The strain along [0001] under uniaxial stress at which SiC (P6_3mc) reaches the mean nearest-neighbour distance I was after

At which strain along [0001] under uniaxial stress does the mean nearest-neighbour distance of SiC (P6_3mc) come to 1.8768 Å, within 0.0040 Å? I tried to answer this with Tersoff calculations in LAMMPS 22 Jul 2025. I could only run the calculations at -1.5, 0, +1.5 and +3 %, so the answer has to come from those settings.

I started at 0 % and got 1.8876 Å. So far the value was too high. It is well established that stretching a crystal usually moves its atoms apart, so the next setting to try was -1.5 %, and it gave 1.8700 Å. No available setting meets the target of 1.8768 Å within the tolerance. It sits between the results for -1.5 % and 0 %, which are neighbours, and the nearer one is -1.5 % at 1.8700 Å. Interpolating linearly between the two puts the target at about -0.9 %.